**Finding a crystal with a set minimum direct gap among crystals of three elements**

Among 10 crystals of three elements, we look for one with a minimum direct gap of 3.368 eV within 0.090 eV. PBE+D3(BJ)+U calculations in VASP handle one candidate after the other. The mean atomic mass is available in advance for every candidate and appears in the table below.

```
candidate  structure  mean atomic mass (u)
ZnHgS2           R3m                  82.5
CdSnO2          P4mm                  65.8
Zn4Se3S        P-43m                  66.3
ZnSn3O4         P4mm                  60.7
AlAuO2      P6_3/mmc                  64.0
ZnSiN2        Pna2_1                  30.4
AlCuO2      P6_3/mmc                  30.6
MgSnO2          P4mm                  43.8
ZnSnO2          P4mm                  54.0
Mg4Se3S        P-43m                  45.8
```

Among crystals of three elements, a higher mean atomic mass mostly goes with a smaller minimum direct gap, according to earlier results. The search uses this to pick candidates.

The first candidate is ZnSnO2, with a minimum direct gap of 1.924 eV. The result falls short of the target. We pick AlCuO2, with a lower mean atomic mass of 30.6 u, and obtain 3.352 eV. This crystal reaches the target of 3.368 eV within the tolerance, and the search stops.